We look for the biaxial strain in the (001) plane at which ZrO2 (rutile) has a mean nearest-neighbour distance of 2.098 Å. A deviation of up to 0.001 Å is accepted. Each run is a PBEsol calculation with VASP 6.6.1. The list of possible settings is fixed: -1, -0.5, 0, +0.5 and +1 %. Runs at other settings are not possible.

We start at -1 %. The result is 2.080 Å.

So far the result is too low. From physics, stretching a crystal usually moves its atoms apart. The next setting is chosen on the side this points to. -0.5 % gives 2.089 Å.

Drawing a straight line through the last two results gives about 0.00 %. The next run is at 0 %, the nearest option. The result is 2.098 Å.

That is close enough to 2.098 Å. We stop after three runs.

Below is a record of each run. The first row is the first run made.

```
strain (%)  mean nearest-neighbour distance (Å)
-1                                        2.080
-0.5                                      2.089
0                                         2.098
```